We search 11 crystals of space group I-4m2 for one with a minimum direct gap of 1.67 eV, allowing 0.10 eV either way. Each candidate is calculated on its own, with PBE in CP2K.

The table below lists the mean nearest-neighbour distance for each candidate, taken from earlier calculations.

| candidate | mean nearest-neighbour distance (Å) |
|---|---|
| ScAl2N3 | 1.954 |
| ZrHf2SiO8 | 1.853 |
| ZrHfSi2S8 | 2.216 |
| HfGeO4 | 1.960 |
| Ti3Pt3SiGe2 | 2.574 |
| AlGa4N5 | 1.955 |
| LaTaO4 | 2.041 |
| Al2GaAsP2 | 2.407 |
| TiSnO4 | 2.007 |
| AlB2N3 | 1.656 |
| Si5Ge | 2.379 |

Here is a helpful pattern from earlier results: among crystals of space group I-4m2, the minimum direct gap mostly falls as the mean nearest-neighbour distance rises. So we let the mean nearest-neighbour distance guide our choice. The first candidate is HfGeO4, which gives 2.89 eV. The value is above the target. We move to a larger mean nearest-neighbour distance and pick ZrHfSi2S8, with 2.216 Å, which gives 1.62 eV. This is the one we were after, with the target of 1.67 eV met, and the search ends after two runs.